The task was to set the biaxial strain in the (001) plane so that SiGe (zinc blende) had a strain normal to the plane of −0.61 %, within 0.08 %. Calculations with PBEsol in ABINIT 10.8.3 answered it. Runs were possible only at -1, -0.5, +0.5 and +1 %.

At −0.5 %, the first run gave 0.38 %. The current value was too high. The next step followed from the fact that a crystal that is stretched in a plane usually gets thinner across it. We chose +0.5 %. It gave −0.38 %. A linear estimate put the target at about +0.80 %. The next run used +1 %, the nearest setting. Result: −0.76 %. The target of −0.61 % fell between the results for +0.5 % and +1 %. These were neighbours among the settings. Neither came within the tolerance. The search found no setting. The nearest result was −0.76 %, for +1 %. A linear estimate put the target at about +0.80 %.